This section finds the pressure that gives K2TeCl6 (Fm-3m) a lattice parameter a of 10.005 Å. The tolerance is 0.030 Å. r2SCAN calculations in the unnamed code are used. Runs are possible only at 0, 1, 2 and 4 GPa.

A first calculation at 2 GPa yields 9.857 Å.

The value so far is too low. Since pressure usually shortens the lattice parameters, the next setting is 0 GPa. It gives 10.175 Å.

Drawing a straight line through the last two results gives about 1.1 GPa. At 1 GPa, the nearest setting, the result is 9.991 Å.

This lies within the tolerance. The search stops here, after three runs.